The aim is to find the strain along [110] under uniaxial stress at which the density of MoO2 (P4_2/mnm) reaches 6.224 g/cm³, within 0.006 g/cm³. This is determined from PBE calculations in Quantum ESPRESSO. The available settings are limited to -3, -2, -1 and 0 %.

Starting at 0 %, the result is 6.100 g/cm³. The next run uses −2 % and gives 6.181 g/cm³. It was chosen because the value so far is too low and stretching a crystal usually lowers its density. From a straight line through the two latest points, the target lies at about −3.1 %. At −3 %, the nearest setting, the result is 6.222 g/cm³. This run is within the tolerance. No further settings are tried.